Calculations with PBEsol in VASP were used to determine the biaxial strain in the (110) plane at which AuPt (P4/mmm) attains a Fermi velocity of 4.918 ×10⁵ m/s, within 0.007 ×10⁵ m/s. Within this study, runs can be made at -1, -0.5, 0, +0.5 and +1 % and at no other setting.

We started at 0 %, which gives 4.871 ×10⁵ m/s. This is too low. Since one run does not show which direction to take, a second run was made at -1 %, giving 4.835 ×10⁵ m/s.

A straight line through the last two runs reaches the target at about +1.31 %. The nearest available setting, +1 %, gives 4.976 ×10⁵ m/s. The runs at 0 % and +1 % bracket the target. An intermediate run at +0.5 % gives 4.919 ×10⁵ m/s. The result agrees with the target of 4.918 ×10⁵ m/s within the tolerance, so the search stopped here.